This search looks for the share of Te replaced by Se that gives MgTe (wurtzite) a longitudinal speed of sound of 3.856 km/s, with a tolerance of 0.040 km/s. All runs use PBEsol in VASP. The available settings are limited to 0, 25, 50, 75 and 100 %.

The search starts at 75 %, which gives 4.245 km/s. This is too high, and one run does not show which way to go. A second run at 25 % gives 3.833 km/s. The target of 3.856 km/s is met within the tolerance, and the search is complete.